**Using the strain along [1-100] under uniaxial stress to reach a given transverse strain for Cd3Cu2P10 (R3m)**

The task is to find the strain along [1-100] under uniaxial stress at which Cd3Cu2P10 (R3m) has a transverse strain of 0.28 %, within 0.03 %. The calculations are carried out with PBEsol in VASP. The runs are restricted to -1, -0.5, +0.5 and +1 %, and no other settings can be used.

The first calculation is made at +0.5 % and gives −0.13 %.

At this stage the value is too low. We know that a crystal that is stretched in one direction usually shrinks across it, so we move to −1 % and obtain 0.26 %.

That is within the tolerance, so the search finishes after two runs.